Sought is the biaxial strain in the (001) plane at which CoSi (P2_13) has a mean nearest-neighbour distance of 2.23 Å (within 0.01 Å). Calculations with WC in Quantum ESPRESSO are used for this. Runs can be performed at the following settings only: -4.5, -3, -1.5 and 0 %.

At 0 %, a value of 2.30 Å is found in the first run.

It is known that stretching a crystal usually moves its atoms apart. With the current value too high, the search was therefore moved to -3 %, which gave 2.26 Å.

From a straight line through the last two results, the target is expected near -5.2 %. The run is made at -4.5 % and gives 2.23 Å.

With this, the target of 2.23 Å is met within the tolerance, and the search is ended.

All runs described above are listed in the table below, in the order in which they were carried out.

| strain (%) | mean nearest-neighbour distance (Å) |
|---|---|
| 0 | 2.30 |
| -3 | 2.26 |
| -4.5 | 2.23 |